Data for CrC (WC type): maximum zone-centre phonon frequency without LO shift against biaxial strain in the (0001) plane

The biaxial strain in the (0001) plane at which the maximum zone-centre phonon frequency without LO shift of CrC (WC type) comes to 426 cm⁻¹, within 2 cm⁻¹, is sought. Calculations were performed with MACE-MPA-0 in MACE. No settings other than -3, -2, -1 and 0 % were considered in the calculations.

First, a run at 0 % is performed, giving 411 cm⁻¹. A value that was too low was obtained in the first run, which used one of the two extreme settings. The remaining candidates all lay on one side, and -2 % was taken next. The result was 440 cm⁻¹. By a linear estimate from the last two runs, the target lies at about -1.0 %. The run is made at the nearest available setting, -1 %, and gives 426 cm⁻¹. With 426 cm⁻¹ at -1 %, the target is reached. The search required three runs.